Which of 11 films with (11-20) faces has an electron affinity of 3.0 eV, within 0.1 eV? Candidates are calculated one at a time with PBE in VASP 6.6.1.

For each candidate, the mean nearest-neighbour distance has been calculated before. These values are summarised in the table that follows.

| candidate | crystal structure | film | mean nearest-neighbour distance (Å) |
|---|---|---|---|
| Mg2SeS(11-20) | P3m1 | 8.3 Å | 2.4415 |
| AlInCu2O4(11-20) | P-3m1 | 7.8 Å | 1.8937 |
| Al4SbAs2P(11-20) | – | 8 Å, Sb at the surface | 2.4483 |
| Al2InSb2As(11-20) | P3m1 | 4.4 Å | 2.5827 |
| Zn3Cd2SeS4(11-20) | R3m | 6.0 Å | 2.3774 |
| Al5SbAs3P(11-20) | R3m | 4.1 Å | 2.4127 |
| CdPb3S4(11-20) | R-3m | 4.2 Å | 2.6608 |
| ZnAlInS4(11-20) | R3m | 7.9 Å | 2.3329 |
| Al4SbAsP2(11-20) | R3m | 8.1 Å | 2.4209 |
| LiBiO3(11-20) | R-3c | 8.2 Å | 1.9753 |
| VAlC2(11-20) | P3m1 | 6.8 Å | 1.8861 |

The choice of candidates is guided by earlier results for films with (11-20) faces. In these, the electron affinity is mostly smaller when the mean nearest-neighbour distance is larger.

The first calculation, for Al5SbAs3P(11-20), gives 3.7 eV. The value lies above the target. The next choice is Al2InSb2As(11-20), with a larger mean nearest-neighbour distance of 2.5827 Å. It gives 3.7 eV. This result is too high, so the next candidate should have a larger mean nearest-neighbour distance. It is CdPb3S4(11-20), with a mean nearest-neighbour distance of 2.6608 Å, and gives 3.0 eV. The result agrees with the target of 3.0 eV within the tolerance. This crystal is the one looked for.